## Search for the biaxial strain in the (001) plane that gives YScInN3 (Imm2) the wanted mean nearest-neighbour distance

The aim is to find the biaxial strain in the (001) plane at which YScInN3 (Imm2) has a mean nearest-neighbour distance of 2.2707 Å (within 0.0010 Å), using PET-OMAD-S calculations carried out with UPET 0.3.1. Runs are restricted to -2.4, -1.6, -0.8 and 0 %.

The search begins at 0 %, where the result is 2.2832 Å. It is known that stretching a crystal usually moves its atoms apart. With the current value too high, -0.8 % is chosen next and yields 2.2776 Å. From a straight line through the two most recent results, the target should be met at roughly -1.79 %. At -1.6 %, the nearest available setting, the result is 2.2702 Å. Since this is within the tolerance, no further runs are needed, and the search is complete after three runs.